**Share of N replaced by P and the mean nearest-neighbour distance of Ge3Sn3N8 (P-6)**

For Ge3Sn3N8 (P-6), the question was at which share of N replaced by P its mean nearest-neighbour distance would equal 1.96 Å, within 0.02 Å. It was answered with PBEsol calculations run in VASP. The settings open to the runs were limited to 0, 25, 62.5, 87.5 and 100 %.

The search began at 62.5 %, which gave 2.15 Å. The result lay above the target, and a second point was needed to find the direction. At 87.5 % the value was 2.25 Å. From the last two runs, a linear estimate placed the target near 15 %. The closest setting that could be used was 25 %, where the value was 1.97 Å. The result matched the target of 1.96 Å within the tolerance, and no further runs were made.